**Matching a target formation energy among crystals that contain silicon**

The question is which of the 14 crystals that contain silicon reaches a formation energy of -2.71 eV/atom within 0.08 eV/atom. Each candidate gets its own calculation with r2SCAN in the unnamed code.

Earlier calculations provide the volume per atom of every candidate. The table shows them.

| candidate | structure | volume per atom (Å³) |
|---|---|---|
| BeCdSi2As4 | I-4 | 21.374 |
| Co2NiRuSi8 | Pmmm | 13.183 |
| ZrTi2VSi6Ge2 | C222 | 14.729 |
| Li2ZnSiS4 | Pmn2_1 | 19.296 |
| K2Ag2SiGeO6 | C2 | 14.489 |
| ZrNi6Si4 | P-6m2 | 12.028 |
| SrMg2Si2 | P-3m1 | 26.141 |
| CdSiAs2 | I-42d | 23.946 |
| TiCo2RuSi8 | Pmm2 | 13.970 |
| Ni2Si | antifluorite | 12.149 |
| Zr5Si2C3 | R-3m | 15.622 |
| Al4Ga4Si3GeO20 | P1 | 11.334 |
| Si5C | I-4m2 | 16.484 |
| Si9GeSnC | Cm | 19.539 |

In crystals that contain silicon, volume per atom and formation energy mostly rise together, according to earlier results. So a larger volume per atom points to a higher formation energy. This guides the choice. TiCo2RuSi8 goes first and gives -0.33 eV/atom. That is too high. The next candidate has a smaller volume per atom. It is ZrNi6Si4, at 12.028 Å³, and it gives -0.67 eV/atom. The value is too high. So the next pick is Al4Ga4Si3GeO20, whose volume per atom is smaller, at 11.334 Å³. It gives -2.69 eV/atom. This is the crystal sought. The search took three runs.